At which strain along [100] under uniaxial stress does the minimum direct gap of Y2TaNbO8 (C2) reach 3.818 eV, within 0.006 eV? Calculations with PBEsol in VASP answer this. Sampling is restricted to -2.4, -1.2, 0, +1.2 and +2.4 %, with nothing in between.

Starting at 0 % yields 3.845 eV.

With the value above target and no direction yet known, a run at +1.2 % follows and yields 3.873 eV.

A straight line through the last two runs reaches the target at about −1.2 %. The nearest available setting, −1.2 %, gives 3.815 eV.

This falls within the tolerance, so the search for 3.818 eV ends with three runs.